The task is to find the biaxial strain in the (100) plane at which ThCN (C2/m) has a density of 8.572 g/cm³, within 0.020 g/cm³. Each trial is a SevenNet-l3i5 calculation in SevenNet. The calculations can be carried out only at the following settings: -2, -1, 0, +1 and +2 %.

At −1 % the calculation gives 8.484 g/cm³. Our value is too low at this stage. Since stretching a crystal usually lowers its density, the next setting to try is −2 %, and it gives 8.582 g/cm³. The value is now close enough to 8.572 g/cm³, and no further runs are needed.